**The band gap of crystals of space group I-4 and the search for a wanted value**

Which of 13 crystals of space group I-4 has a band gap of 1.8 eV, within 0.1 eV? Calculations with HSE06@PBE in GPAW answer this, one candidate at a time. The crystal structures used here had been relaxed beforehand with PBEsol.

Each candidate's mean atomic mass is known beforehand, as the following table shows.

| candidate | mean atomic mass (u) |
|---|---|
| HfSnS4 | 70.91 |
| K2BaGeO4 | 44.02 |
| MgAg2SiS4 | 49.55 |
| Zr5HfN8 | 53.33 |
| ZrHfGe2O8 | 45.25 |
| Al4GaP5 | 33.25 |
| AlGa4N5 | 37.59 |
| Ga2CdTe4 | 108.89 |
| CaIn2Se4 | 83.66 |
| HfSiSn2O8 | 47.67 |
| Ga4SbAsP2 | 67.19 |
| ZrSi5N8 | 24.55 |
| HfSi4C5 | 35.09 |

Earlier results for crystals of space group I-4 show that those with a higher mean atomic mass mostly have a smaller band gap. This guides the choice among the candidates.

The search starts with CaIn2Se4, and the result is 2.2 eV.

As the last result is too high, we move to Ga2CdTe4, whose mean atomic mass is higher at 108.89 u, and obtain 1.8 eV.

The value lies within the tolerance, so this is the crystal the search was meant to find.